# Ti5Nb2N7 (C2/m): density controlled by biaxial strain in the (010) plane

At which biaxial strain in the (010) plane does Ti5Nb2N7 (C2/m) attain a density of 6.060 g/cm³, to within 0.009 g/cm³? This was determined from PBE calculations performed with the unnamed code. Calculations are available only at the following settings: 0, +0.75, +1.5 and +2.25 %.

An initial calculation at +0.75 % yields 6.180 g/cm³. Because stretching a crystal usually lowers its density, a value that is too high indicates on which side the target lies. The next run was therefore made at +2.25 % and yielded 6.057 g/cm³.

This lies within the tolerance of the target value, and the search therefore stops here. Interpolation between the calculated points places the exact value of 6.060 g/cm³ near +2.213 %.